Using PBE in VASP 6.6.1, we search for the pressure at which the lattice parameter a of MgCd2S3 (P6_3mc) equals 4.11 Å within 0.01 Å. In this exercise, calculations are limited to 0, 1.5, 3, 4.5 and 6 GPa.

At 4.5 GPa, the first calculation gives 4.05 Å. The current value is too low. We know that pressure usually shortens the lattice parameters. That points to 3 GPa as the next setting, and it gives 4.08 Å. Drawing a straight line through the last two results, we expect the target at about 1.5 GPa. We run at the closest available setting, 1.5 GPa, and get 4.11 Å. That is close enough to the target of 4.11 Å, and we stop after three runs.